Using PBE in the unnamed plane-wave code, I searched for the pressure at which BiOF (P4/nmm) has a band gap of 3.86 eV, to within 0.03 eV. The available runs cover -2, -1, 0, 3, 7, 15, 30 and 50 GPa and nothing in between.

The run at 0 GPa comes out at 3.15 eV.

Since the result is too low and one point gives no direction, I add a run at 3 GPa. It gives 3.26 eV.

The linear estimate from the last two points is 19.4 GPa. I take 15 GPa as the nearest available setting. It gives 3.59 eV.

A linear estimate gives about 24.8 GPa. The nearest available setting is 30 GPa, and there the value is 3.87 eV.

That is close enough, so no further runs were needed.